Finding the share of O replaced by Se that gives Na2O (antifluorite) a chosen maximum zone-centre vibration frequency

The target is a maximum zone-centre vibration frequency of 249.8 cm⁻¹ for Na2O (antifluorite), within 6.0 cm⁻¹. The setting to vary is the share of O replaced by Se. Each run uses PET-OMAD-S in UPET 0.3.1. The available settings are 0, 25, 75 and 100 %. No others can be used.

First run: at 100 %, the value is 217.7 cm⁻¹. An extreme setting was tried first. The value there is too low. Only one direction is left open. Setting 75 % is run next. It yields 249.3 cm⁻¹. That lies within the tolerance. The search took two runs.